**Finding the biaxial strain in the (001) plane that sets the strain normal to the plane of GeSnSeS (P2_1/m)**

Worked exercise: using rev-vdW-DF2 in CP2K 2026.2, determine the biaxial strain in the (001) plane for which the strain normal to the plane of GeSnSeS (P2_1/m) equals 0.44 % to within 0.09 %. Runs are available at -2, -1, +1 and +2 % only, so the answer must be sought among these settings.

A first calculation at +1 % yields −0.47 %.
As the current value is too low and a crystal that is stretched in a plane usually gets thinner across it, the search moves to −1 %. This gives 0.43 %.
This is within the tolerance, so the search stops here.